# Tuning the heat capacity at 300 K of KMgSb (P4/nmm) by varying the share of Sb replaced by P

The question is at which share of Sb replaced by P the heat capacity at 300 K of KMgSb (P4/nmm) reaches 23.94 J/(K·mol of atoms), within 0.05 J/(K·mol of atoms). I answered it with PBEsol calculations in VASP. Only 0, 25, 50, 75 and 100 % are available as settings for the runs.

The first run, at 100 %, gives 23.53 J/(K·mol of atoms). The opening run was at the limit of the settings and gave too low a value. All other settings are therefore on the same side, and 50 % came next. It returned 24.09 J/(K·mol of atoms). From the last two runs, a linear estimate lands at about 63 %. At 75 %, the closest setting available, the result is 23.84 J/(K·mol of atoms). The target of 23.94 J/(K·mol of atoms) lies between the results for the neighbouring settings 50 % and 75 %, but neither is within the tolerance. The closer one is 75 %, at 23.84 J/(K·mol of atoms). A straight line between the two results reaches the target at about 65 %.